At which pressure does the density of AlB2N3 (Cmcm) reach 2.518 g/cm³, within 0.020 g/cm³? Calculations with rev-vdW-DF2 in VASP answer this question. For this search, the permitted settings are 0, 2, 4 and 8 GPa and no others.

The search begins at 0 GPa, which gives 2.396 g/cm³. So far the value is too low. Since pressure raises the density, the next setting lies on the side that corrects this, and 4 GPa gives 2.612 g/cm³. From a linear estimate through the last two runs, the target lies at about 2.3 GPa. The closest setting, 2 GPa, gives 2.520 g/cm³. The target of 2.518 g/cm³ is met within the tolerance, and no further runs are needed.